We sought the biaxial strain in the (0001) plane at which the mean nearest-neighbour distance of Si (P6_3/mmc) reaches 2.3676 Å, within 0.0010 Å, using r2SCAN calculations in VASP. The accessible settings are restricted to 0, +1, +2 and +3 %.

The first run, at 0 %, gave 2.3509 Å. So far the result is too low. It is known that stretching a crystal usually moves its atoms apart. The search therefore moves to +2 %. There the value is 2.3748 Å.

The last two runs define a straight line that meets the target at roughly +1.4 %. The nearest setting we could use was +1 %, and it gave 2.3675 Å. This lies within the tolerance of the target value. No further runs are needed.